**Finding the biaxial strain in the (11-20) plane that gives LaAlO3 (R-3c) the wanted minimum direct gap**

The question is at which biaxial strain in the (11-20) plane the minimum direct gap of LaAlO3 (R-3c) reaches 5.974 eV, within 0.040 eV. I answered it with HSE06@PBE calculations in GPAW. The crystal structures had been relaxed beforehand with PBEsol, a different method from the one used here. At the moment the only settings I can compute are 0, +1, +2 and +3 %.

Starting at +1 %, I got 5.450 eV. The result falls short of the target. One run can't tell me which way to move, so I tried +3 % as well. It came out at 5.152 eV. The result moved away from the target. The next run, at 0 % on the other side, gives 5.991 eV. This is close enough to 5.974 eV. The search ends after three runs. For exactly 5.974 eV, interpolation between the runs gives about +0.03 %.